Volume per atom of GaIn3Se4 (P3m1) as a function of biaxial strain in the (0001) plane

This section determines the biaxial strain in the (0001) plane at which the volume per atom of GaIn3Se4 (P3m1) reaches 28.0 Å³, within 0.1 Å³, using PBE+D3(BJ) calculations in GPAW. Calculations are available only at the settings -2, -1, 0, +1 and +2 %.

The opening run is made at -2 % and gives 27.2 Å³. The value obtained so far is too low. Since stretching a crystal usually gives it more volume, the next run uses 0 %, which gives 28.0 Å³. This value lies within the tolerance of the target, so the search stops here.